The aim is to find which of 13 crystals of space group Amm2 has a longitudinal speed of sound of 6.1 km/s, within 0.1 km/s. The longitudinal speed of sound is calculated for one candidate at a time with MACE-MPA-0+D3(BJ) in MACE. Earlier calculations give the following values of mean nearest-neighbour distance for the candidates.

| candidate | mean nearest-neighbour distance (Å) |
|---|---|
| MgTaVO6 | 1.81 |
| Al4AsP3 | 2.37 |
| Mg3CdO4 | 1.99 |
| In4AsP3 | 2.57 |
| RbScHf2O6 | 2.10 |
| Ba3Ti2SnO9 | 2.11 |
| GaIn3As3P | 2.55 |
| GaIn3P4 | 2.47 |
| Mg2ZnCdO4 | 1.99 |
| K2PtIBr3 | 2.75 |
| GaIn3As2P2 | 2.50 |
| KScSn2O6 | 2.10 |
| TaSbO5 | 1.94 |

In selecting candidates, use was made of the observation that crystals of space group Amm2 with a larger mean nearest-neighbour distance mostly have a lower longitudinal speed of sound, according to earlier results.

For the first candidate, GaIn3As2P2, the longitudinal speed of sound comes out as 4.5 km/s. The value falls short of the target. The next candidate therefore has a smaller mean nearest-neighbour distance: Ba3Ti2SnO9, at 2.11 Å, which gives 6.0 km/s. This crystal is therefore the one sought.